## Choosing the pressure that gives Si2GeSn (P3m1) a wanted maximum zone-centre phonon frequency without LO shift

This search concerns Si2GeSn (P3m1) and its maximum zone-centre phonon frequency without LO shift. The target is 422 cm⁻¹, with a tolerance of 3 cm⁻¹. The setting to vary is the pressure, and the runs use MACE-MPA-0 in MACE 0.3.16. The only settings that can be computed are 0, 1, 2 and 4 GPa.

We begin with a run at 0 GPa. This gives 393 cm⁻¹. The first run was made at a setting at one end of the range, and its value was too low, so only settings on one side remain. The next run therefore uses 2 GPa, which gives 413 cm⁻¹.

The last step went the right way but not far enough. The next run is at 4 GPa, further on. It gives 430 cm⁻¹. No available setting meets the target. The results for 2 GPa and 4 GPa lie on either side of 422 cm⁻¹. Both miss the tolerance. The closest is 4 GPa, which gives 430 cm⁻¹. Straight-line interpolation puts the target at about 3.1 GPa.